The task is to find, among 13 crystals that contain aluminium, one with a formation energy of -0.7144 eV/atom within 0.1000 eV/atom. Candidates are calculated one by one with PBE in VASP 6.6.1. The table gives the volume per atom of the candidates, known from earlier calculations.

| candidate | structure | volume per atom (Å³) |
|---|---|---|
| YScAl2N4 | R-3m | 10.77 |
| AlGaO3 | cubic perovskite | 9.91 |
| Al5P4N | Imm2 | 18.35 |
| Ti3Al2CoC | Fd-3m | 13.33 |
| La2AlRuO6 | R-3 | 11.91 |
| AlGa4P5 | R3m | 20.85 |
| Al3GaAsP3 | Pmm2 | 21.50 |
| Al2Ga2AsP3 | Pm | 21.52 |
| Zr3Al2CoB | Fd-3m | 16.56 |
| Li2AlTl | Heusler | 18.24 |
| AlGa2InSb4 | Pmm2 | 31.73 |
| LaLuAl2O6 | R3 | 10.78 |
| AlAgTe2 | P-42_1m | 26.31 |

For crystals that contain aluminium, earlier results link a larger volume per atom to a higher formation energy in most cases. The choice of the next candidate follows this trend.

First comes Al2Ga2AsP3. Its formation energy is -0.4890 eV/atom.

This is too high, so the next candidate has a smaller volume per atom: AlGa4P5, at 20.85 Å³. It gives -0.4629 eV/atom.

Against the rule of thumb, AlGa4P5 moved the result away from the target. The volume per atom alone does not decide the outcome. To lower the result, a crystal with a smaller volume per atom is taken: Al5P4N (18.35 Å³). Its result is -0.6542 eV/atom.

This crystal meets the target of -0.7144 eV/atom within the tolerance and is the one that was looked for.